The target is a defect formation energy of 1.244 eV, within 0.100 eV, among 11 point defects in crystals that contain gallium. Each candidate is calculated separately with PBE in GPAW. For each candidate, the maximum shift of a host atom is known from earlier calculations:

| candidate | crystal structure | defect | max. shift of a host atom (Å) |
|---|---|---|---|
| GaIn3As4 | P-43m | In-on-As antisite, cell of 32 atoms | 0.137 |
| Ga2SbAs | P3m1 | Ga vacancy (next to 1 As and 3 Sb), cell of 35 atoms | 0.392 |
| Ga2TeS2 | I4_1md | Li interstitial, cell of 31 atoms | 0.096 |
| GaAs | zinc blende | As-on-Ga antisite, cell of 32 atoms | 0.117 |
| Ga2Se3 | Cc | H interstitial, cell of 31 atoms | 0.191 |
| Ga2Cu2Se3S | C2 | S vacancy, cell of 31 atoms | 0.755 |
| Ga3Sb2As | P3m1 | Sb vacancy (site 1 of 2), cell of 23 atoms | 0.825 |
| AlGa7As8 | Cm | As vacancy (site 2 of 6), cell of 31 atoms | 0.413 |
| AlGa4As5 | Cm | Ga vacancy (site 3 of 4), cell of 29 atoms | 0.277 |
| Na2LiGaAs2 | Cmce | Li-on-Na antisite (site 2 of 2), cell of 24 atoms | 0.062 |
| Ga2InSb3 | P3m1 | Sb vacancy (next to 1 Ga and 3 In), cell of 23 atoms | 0.490 |

For point defects in crystals that contain gallium, earlier results link a larger maximum shift of a host atom to a higher defect formation energy in most cases, which guides the choice of candidate.

For the Li interstitial in Ga2TeS2, the first candidate, the defect formation energy is −0.353 eV. The value is too low, so the Sb vacancy in Ga2InSb3 is tried next for its larger maximum shift of a host atom of 0.490 Å. It gives 1.873 eV. A linear estimate from the last two results points to a maximum shift of a host atom of about 0.379 Å. The nearest remaining candidate is the Ga vacancy in Ga2SbAs, at 0.392 Å, which gives 1.722 eV. This is above the target. A candidate with a smaller maximum shift of a host atom should help, and the Ga vacancy in AlGa4As5 has one, at 0.277 Å. Its result is 3.418 eV. Against the rule of thumb, the Ga vacancy in AlGa4As5 moved the result away from the target. The maximum shift of a host atom alone does not decide, and the search continues. Since the value is above the target, the search moves to a crystal with a smaller maximum shift of a host atom, namely the As-on-Ga antisite in GaAs (0.117 Å), which gives 1.235 eV. Being close enough to 1.244 eV, this crystal ends the search.